Worked exercise: searching crystals of space group I4_1/amd for a given volume per atom

There are 10 candidates, all of them crystals of space group I4_1/amd. We want one with a volume per atom of 14.054 Å³, accurate to 0.600 Å³. The calculations use PBE, run in VASP. The mean atomic mass of each candidate is already known. It is listed below.

| candidate | mean atomic mass (u) |
|---|---|
| AgReS4 | 70 |
| MgCr2O4 | 27 |
| BaSi2 | 64 |
| Cr2CuO4 | 33 |
| LuCo9Ge2 | 71 |
| TaBiO4 | 76 |
| PdPt | 151 |
| TaCo2P | 82 |
| MoB | 53 |
| CrB | 31 |

For crystals of space group I4_1/amd, earlier results link the mean atomic mass to the volume per atom. A higher mean atomic mass mostly comes with a larger volume per atom. The search follows this trend. A first calculation for CrB yields a volume per atom of 8.336 Å³. We are below the target. We therefore move to a higher mean atomic mass. The candidate BaSi2 has 64 u and gives 25.741 Å³. The linear estimate gives a mean atomic mass of 42 u. The best match left is Cr2CuO4, at 33 u. The calculation gives 10.335 Å³. That value is too low. A higher mean atomic mass should help, so we try MoB (53 u). The result is 10.403 Å³. The results so far, together with the rule that guided the search, place the wanted crystal at a mean atomic mass between 53 u and 64 u. None of the untried candidates has a mean atomic mass in that range. The closest result was that of MoB, at 10.403 Å³. The search therefore ends here without a match.